### Search over pressure for a target density of KLaTi2O6 (Amm2)

At which pressure does the density of KLaTi2O6 (Amm2) reach 5.132 g/cm³, within 0.010 g/cm³? Calculations with PBE in GPAW 26.7.0 answer this. Results can be obtained at 0, 2, 4 and 8 GPa only.

At 0 GPa, the first calculation gives 4.990 g/cm³. So far the value is too low. It is known that pressure raises the density. This points to 2 GPa as the next setting. The result is 5.068 g/cm³. Joined by a straight line, the last two runs reach the target at about 3.6 GPa. So the next run is at 4 GPa, the nearest setting available. It gives 5.136 g/cm³. The result is close enough to the target. No further runs are needed.